This example shows how to search for the share of Te replaced by Se that brings the density of RuTe2 (Pa-3) to 8.78 g/cm³, within 0.04 g/cm³. Each run is a PET-OMat-S calculation in UPET 0.3.1. Runs are possible at 0, 37.5, 50, 75 and 100 %, and at no other settings in between or beyond these.

The first run, at 75 %, gives 8.20 g/cm³.

Since the result is too low and one point tells us nothing about the direction, we add a run at 50 %. This gives 8.43 g/cm³.

A straight line through the last two runs reaches the target at about 12 %. The nearest setting available is 0 %, which gives 8.80 g/cm³.

That falls within the tolerance, and the search is complete.